# Selection of a crystal from crystals that contain titanium for a set bulk modulus

Among 11 crystals that contain titanium, a crystal with a bulk modulus of 208 GPa, to within 2 GPa, was sought. Candidates were calculated one after another with GFN1-xTB, using tblite 0.8.0.

The table below gives the volume per atom of every candidate, as known from previous calculations.

```
candidate         volume per atom (Å³)
Ti3CN2 (P-3m1)                   9.428
Ti6CN5 (P2/m)                    9.305
Ti2C (Fd-3m)                    12.707
Ti5CN4 (C2/m)                    9.324
Ti5C2N3 (C2/m)                   9.470
Ti4MoC5 (R-3m)                   9.931
HfTi3CN3 (R3m)                   9.783
HfTi3C2N2 (Pmmm)                10.035
Ti2CN (P4/mmm)                   9.528
TiC (rock salt)                  9.798
Ti2NbMoS8 (C2/m)                17.462
```

For crystals that contain titanium, previous results indicated that the volume per atom and the bulk modulus mostly moved in opposite directions, those with a larger volume per atom having a lower bulk modulus. This informed the selection.

The first calculation, for Ti6CN5, yielded 241 GPa. The value lay above the target, so the search moved to a larger volume per atom. For HfTi3C2N2, with 10.035 Å³, the calculation gave 216 GPa. As the value exceeded the target, the next candidate was Ti2C, whose volume per atom was larger at 12.707 Å³. The result was 208 GPa. The target was met by Ti2C, with a value of 208 GPa, after three runs.